The question is which of 9 crystals that contain potassium has a band gap of 1.470 eV, within 0.100 eV. The band gap is calculated with LDA in GPAW 26.7.0, for one candidate at a time. The crystal structures had been relaxed with PBEsol before these calculations.

The candidates and their known values of mean atomic mass are shown below.

| candidate | structure | mean atomic mass (u) |
|---|---|---|
| KHgAs3O6 | R3 | 51 |
| K2PdBrCl3 | Amm2 | 53 |
| K2PdCl4 | P4/mmm | 47 |
| K4TiCO6 | C2 | 26 |
| K2NbVO6 | Fm-3m | 32 |
| KLiBi2O6 | R32 | 56 |
| KNaTiO3 | C2/c | 26 |
| KNa2Ti2AgO6 | C2 | 32 |
| KCuO2 | Cmcm | 34 |

Earlier results for crystals that contain potassium show that those with a higher mean atomic mass mostly have a smaller band gap. This guides the choice. The first candidate is K2PdBrCl3. Its band gap comes out as 1.267 eV. This lies below the target. A crystal with a lower mean atomic mass is tried next: KHgAs3O6, at 51 u. The result is 1.394 eV. So this crystal meets the target of 1.470 eV. The search stops.